PET-OMAD-S calculations in UPET locate the pressure that gives InCuTeO (Pmm2) a lattice parameter a of 3.829 Å, within 0.001 Å. We can run calculations only at 0, 0.5, 1 and 2 GPa.

The search begins at 0 GPa, which gives 3.831 Å.

The current result is too high, and pressure usually shortens the lattice parameters. The search therefore tries 0.5 GPa next and obtains 3.828 Å. This meets the target: 0.5 GPa gives 3.828 Å, after two runs.